Which of 11 crystals of space group Cm has a mean nearest-neighbour distance of 2.6997 Å, within 0.0300 Å? This was determined by calculating the mean nearest-neighbour distance of one candidate at a time in MACE with MACE-MPA-0. The following table lists the mean atomic mass of the candidates, which is known beforehand.

\begin{tabular}{lr}
\hline
candidate & mean atomic mass (u) \\
\hline
Co5Pt3Si8 & 69.0 \\
Ge13C3 & 61.3 \\
Si5GeSnC3 & 36.8 \\
MnZnTe2 & 93.9 \\
YScO3 & 36.4 \\
Zn2SnTe2Se & 97.3 \\
YAs3O8 & 36.8 \\
AlGa2InSb4 & 96.0 \\
Al2Ga2InAs4P & 63.9 \\
Al5GaAs5P & 50.9 \\
FeCoB & 41.9 \\
\hline
\end{tabular}

Earlier results for crystals of space group Cm indicate that those with a higher mean atomic mass mostly have a larger mean nearest-neighbour distance, and the choice was guided by this.

The first candidate is FeCoB, for which a mean nearest-neighbour distance of 2.1080 Å is obtained. This is too low, so a crystal with a higher mean atomic mass is taken next: MnZnTe2, with a mean atomic mass of 93.9 u. It gives 2.7165 Å. The target is met by MnZnTe2, which gives 2.7165 Å. In total, two runs were needed.